The question is which thickness of a film with (10-10) faces brings the minimum direct gap of AlAuO2 (P6_3/mmc) to 2.169 eV, within 0.050 eV. Each run uses PBE in GPAW 26.7.0. Available settings for runs: 5.1, 7.6, 10.2 and 12.7 Å, and none in between.

A first calculation at 10.2 Å yields 1.303 eV. The value falls short of the target, and the right direction is not yet clear. At 5.1 Å, the result is 2.165 eV. That meets the target of 2.169 eV within tolerance. The search stops here, after two runs.